### The mean nearest-neighbour distance of WO3 (P4/nmm) as a function of biaxial strain in the (001) plane

The question is this. At which biaxial strain in the (001) plane does the mean nearest-neighbour distance of WO3 (P4/nmm) reach 1.838 Å, within 0.002 Å? We answer it with calculations using WC in SIESTA. Not every setting can be computed. The runs are limited to -1.6, -0.8, 0, +0.8 and +1.6 %.

At -0.8 %, the starting point, the value comes out as 1.830 Å. Here the result is too low. Since stretching a crystal usually moves its atoms apart, we can tell where to look rather than guess. The next run uses 0 %, and it yields 1.839 Å. That is close enough to 1.838 Å, and we can stop here. The runs can also be interpolated. This gives about -0.089 % as the setting for exactly 1.838 Å.